# Searching films with (001) faces for a target electron affinity

Which of 11 films with (001) faces has an electron affinity of 2.2 eV, within 0.1 eV? We calculate electron affinity for one candidate at a time, at the PBE level with VASP 6.6.1.

From earlier calculations, the band gap of every candidate is already known and is given in the following table.

| candidate | crystal structure | film | band gap (eV) |
|---|---|---|---|
| Ga2O3(001) | C2/m | 17.1 Å | 0.9 |
| TaNO(001) | P2_1/c | 5.2 Å | 1.8 |
| LiAlO2(001) | P4_12_12 | 7.9 Å | 3.7 |
| PbF2(001) | Pnma | 15.7 Å | 4.4 |
| Pb3Se2S(001) | Immm | 13.0 Å | 1.0 |
| CsI3(001) | Pnma | 10.5 Å | 2.0 |
| AlBiO3(001) | C2/m | 13.5 Å | 1.6 |
| Ge(001) | P4_32_12 | 7.2 Å, H-capped | 1.4 |
| LaAsO3(001) | P2_1/m | 12.1 Å | 2.7 |
| ZnO(001) | rock salt | 6.5 Å | 0.6 |
| MgC2(001) | I4/mmm | 14.1 Å | 2.2 |

Guided by earlier results for films with (001) faces, in which a larger band gap mostly accompanies a smaller electron affinity, the search picks candidates accordingly.

Starting with AlBiO3(001) yields 3.4 eV. Since the value is too high, LaAsO3(001) is tried next, having a larger band gap of 2.7 eV. It yields 2.4 eV. Next is LiAlO2(001), whose band gap of 3.7 eV is larger. Its result is 2.6 eV. The result for LiAlO2(001) moved away from the target, against the rule of thumb, so band gap is not the only factor. The search continues. A larger band gap is needed, and PbF2(001) (4.4 eV) is calculated next, returning 2.1 eV. This crystal is the one sought, and the search ends after four runs.